### Determination of the pressure that sets the volume per atom of ZrNb5N6 (Cmmm)

Question: at which pressure does the volume per atom of ZrNb5N6 (Cmmm) reach 10.803 Å³, within 0.020 Å³? Calculations with PBE in Quantum ESPRESSO are used to answer it. The settings at which a run can be performed are 0, 3, 6, 9 and 12 GPa, and no intermediate values are available.

Run 1 is made at 0 GPa. Result: 11.016 Å³.

With the result too high, the search turns to the side indicated by physics: pressure lowers the volume per atom. Accordingly, 6 GPa is run next and returns 10.801 Å³. The value is within the tolerance. The search ends.